A target volume per atom among crystals of three elements

There are 11 crystals of three elements to choose from. We want a volume per atom of 24.05 Å³, with a tolerance of 0.70 Å³. UPET computes one candidate at a time with PET-OMat-S.

Below, each candidate appears with its known mean atomic mass.

<table>
<tr><th>candidate</th><th>structure</th><th>mean atomic mass (u)</th></tr>
<tr><td>Al4CuIr</td><td>P4/mmm</td><td>61</td></tr>
<tr><td>La2CdSn</td><td>Amm2</td><td>127</td></tr>
<tr><td>CuAgSn2</td><td>P-6m2</td><td>102</td></tr>
<tr><td>ScCrC2</td><td>P6_3/mmc</td><td>30</td></tr>
<tr><td>Mn2Fe3Co</td><td>P3m1</td><td>56</td></tr>
<tr><td>CoNi6Pd</td><td>P4/mmm</td><td>65</td></tr>
<tr><td>Fe3Bi3S8</td><td>R-3m</td><td>75</td></tr>
<tr><td>Al3In5N8</td><td>P3m1</td><td>48</td></tr>
<tr><td>SrSnS2</td><td>P2_1/c</td><td>68</td></tr>
<tr><td>TiNbN2</td><td>C2</td><td>42</td></tr>
<tr><td>GaMo2C</td><td>R3m</td><td>68</td></tr>
</table>

The choice rests on earlier results for crystals of three elements. There, a higher mean atomic mass mostly comes with a larger volume per atom.

The first candidate is TiNbN2. Its volume per atom comes out as 10.34 Å³. The value falls short of the target. We pick a higher mean atomic mass. CuAgSn2 has 102 u and yields 21.75 Å³. The value is too low. We choose La2CdSn, whose mean atomic mass is higher, at 127 u. It returns 32.48 Å³. The search is complete, with no crystal found. The bounds on the mean atomic mass are 102 u and 127 u. They come from the results so far together with the guiding rule. Every untried candidate lies outside them. The closest result belongs to CuAgSn2, at 21.75 Å³.